# Searching among crystals of four elements for a chosen effective hole mass

The question here is which of 10 crystals of four elements has an effective hole mass of 0.19 mₑ, to within 0.04 mₑ. I calculated the effective hole mass of the candidates one after another with r2SCAN, using GPAW. The band gap of every candidate is known from earlier calculations and is given in the following table.

\begin{tabular}{lrr}
\hline
candidate & structure & band gap (eV) \\
\hline
Ba2ZrSnO6 & P4/mmm & 3.0 \\
MgZn6CdO8 & Cm & 1.3 \\
ZnCd5Se5S & Cm & 1.1 \\
Al3Ga3SbAs5 & Cm & 1.0 \\
Ti2SnPbO6 & Amm2 & 1.8 \\
Zr2TiPb3O9 & Pm & 3.0 \\
Hf4CoIr3Sb4 & P-43m & 1.3 \\
Al6As3P2N & P31m & 1.3 \\
BaSrTi2O6 & Pmm2 & 2.4 \\
Zn2Cd4Se3S3 & P3m1 & 1.2 \\
\hline
\end{tabular}

For crystals of four elements, previous results indicate that the effective hole mass is mostly larger when the band gap is larger. This guided my selection. I began with Ba2ZrSnO6 and found an effective hole mass of 1.29 mₑ. With the result too high, I selected Al3Ga3SbAs5, which has a smaller band gap of 1.0 eV. It yielded 0.20 mₑ. The crystal thus meets the criterion, and the search was complete after two runs.